Which of 9 lead-doped crystals that contain antimony has a substitution energy of 0.67 eV, within 0.03 eV? The substitution energy is calculated with SevenNet-l3i5 in SevenNet 0.13.0, one candidate at a time.

Earlier calculations give the following distances to the site's neighbours for the candidates.

| candidate | crystal structure | defect | mean distance to neighbours (Å) |
|---|---|---|---|
| AuSb2 | Pa-3 | Pb-doped, cell of 24 atoms | 2.96 |
| Cs3Sb2Br9 | P-3m1 | Pb-doped, cell of 28 atoms | 3.00 |
| Ga4Sb3P | P-43m | Pb-doped, cell of 32 atoms | 2.88 |
| AlInSbAs | P3m1 | Pb-doped, cell of 36 atoms | 2.86 |
| Al4Ga2Sb5As | P3m1 | Pb-doped, cell of 48 atoms | 2.93 |
| Al2Ga3Sb5 | R3m | Pb-doped, cell of 30 atoms | 2.96 |
| Li2PtSb | F-43m | Pb-doped, cell of 32 atoms | 2.85 |
| Al5InSb3As3 | P3m1 | Pb-doped, cell of 48 atoms | 2.80 |
| SrCu2Sb2 | Cmme | Pb-doped, cell of 30 atoms | 2.86 |

Guide for the choice: in earlier results for lead-doped crystals that contain antimony, the substitution energy was mostly lower where the distance to the site's neighbours was larger.

Starting with Pb-doped AlInSbAs, the substitution energy comes out at 0.63 eV.

The value falls short of the target, so the next candidate has a smaller distance to the site's neighbours. Pb-doped Li2PtSb, at 2.85 Å, gives 0.67 eV.

It meets the target 0.67 eV, and the search ends with this crystal.